The question is which of 10 crystals that contain cadmium reaches a band gap of 0.7 eV, within 0.1 eV. We answer it by calculating one candidate after the other with PBE in FLEUR. For every candidate the mean atomic mass is known beforehand, and we list it below.

| candidate | structure | mean atomic mass (u) |
|---|---|---|
| CdHgTeS | P3m1 | 118.16 |
| ZnCd3Se2S2 | Pmm2 | 78.08 |
| CdNi3N | Pm-3m | 60.50 |
| LaTlCdMoO6 | F-43m | 64.76 |
| ZnCdSeS | Pmm2 | 72.21 |
| ZnIn4CdO8 | F-43m | 54.65 |
| CdS | NiAs type | 72.23 |
| Mg8ZnCdO10 | R-3m | 26.61 |
| YCd4PO4 | P4/mmm | 63.35 |
| CdSe | rock salt | 95.69 |

Earlier results for crystals that contain cadmium show that those with a higher mean atomic mass mostly have a smaller band gap. We use this to guide the choice.

We begin with LaTlCdMoO6, for which the calculation gives 1.9 eV.

This is too high, so we turn to a crystal with a higher mean atomic mass: CdSe, whose mean atomic mass is 95.69 u. It gives 0.0 eV.

A straight line through the last two results puts the target at a mean atomic mass of about 84.29 u. Among the crystals left, ZnCd3Se2S2 comes nearest, with 78.08 u, and it gives 0.8 eV.

This crystal meets the requirement, which completes the search.